## Screening crystals that contain cobalt for a specified longitudinal speed of sound

Which of 11 crystals that contain cobalt has a longitudinal speed of sound of 4.681 km/s, within 0.050 km/s? To find out, the longitudinal speed of sound was calculated for one candidate after another with SevenNet-l3i5 in SevenNet 0.13.0.

For each candidate, the known mean atomic mass is shown in the table below.

```
candidate            mean atomic mass (u)
Fe2CoNi (Pmmm)                       57.3
ZrCo3 (Cu3Au type)                   67.0
Ta2Al3Co (R-3m)                      83.6
Fe2Co2Ni (R3m)                       57.6
Nb2Co7WMo3 (R3m)                     82.3
ZnAlFe2Co4 (P4/nmm)                  55.0
Co5CuRu (P-6m2)                      65.6
Mn2CoNi (P2/m)                       56.9
Co6Cu (R-3m)                         59.6
Ta3Co3SiGe2 (P-6)                    99.2
CoNi3O6 (R3)                         33.1
```

Previous results indicate that, for crystals that contain cobalt, those with a higher mean atomic mass tend to have a lower longitudinal speed of sound. I used this to select the candidates.

I began with Nb2Co7WMo3, which gives 5.791 km/s.

As this is too high, a crystal with a higher mean atomic mass was needed, and Ta3Co3SiGe2, at 99.2 u, gives 4.678 km/s.

As this falls within the tolerance, this crystal is the one sought, and no further crystals were examined.